Using LAMMPS 22 Jul 2025 with rigid-ion Morse, we determined which share of Ba replaced by Ca brings the lattice parameter c of BaZrO3 (I4/mcm) to 8.3598 Å, allowing a deviation of 0.0008 Å. Runs are available at 25, 50, 75 and 100 % and at no other settings.

The first run, at 100 %, gives 8.2393 Å. Since the first run was made at an extreme setting and the value obtained was too low, the remaining settings all lie on one side. Of these, 75 % is the next, and it gives 8.3054 Å. A straight line through the last two runs reaches the target at about 54 %. The nearest available setting is 50 %, which gives 8.3598 Å. As this falls within the tolerance, the search stops, having taken three runs in total.